**Identification among nitrogen interstitials of a crystal with a given defect formation energy**

The aim is to identify, among 8 nitrogen interstitials, one whose defect formation energy equals 1.45 eV within 0.20 eV. Each candidate is calculated separately in VASP 6.6.1 using PBE. The following table lists the maximum shift of a host atom of the candidates, taken from previous calculations.

| candidate | crystal structure | defect | max. shift of a host atom (Å) |
|---|---|---|---|
| SrPd2 | cubic Laves | N interstitial, cell of 25 atoms | 0.30 |
| Pd | fcc | N interstitial, cell of 28 atoms | 0.05 |
| InNi3 | Cu3Au type | N interstitial, cell of 33 atoms | 0.04 |
| Sc3InN4 | I4/mmm | N interstitial, cell of 33 atoms | 0.60 |
| ScAlInN3 | P3m1 | N interstitial, cell of 25 atoms | 0.57 |
| Al4In | I4/mmm | N interstitial, cell of 26 atoms | 0.20 |
| Ag | fcc | N interstitial, cell of 28 atoms | 0.13 |
| ZrHfCN | R3m | N interstitial, cell of 29 atoms | 0.17 |

Previous results for nitrogen interstitials suggest that the defect formation energy is mostly higher when the maximum shift of a host atom is larger, and the candidates are chosen accordingly. The N interstitial in ScAlInN3 is taken as the starting candidate, and its defect formation energy is found to be 3.43 eV. Too high, so the N interstitial in SrPd2 is tried next, with a smaller maximum shift of a host atom of 0.30 Å. Its result is 1.43 eV. The result is within the tolerance, and the search ends with this crystal.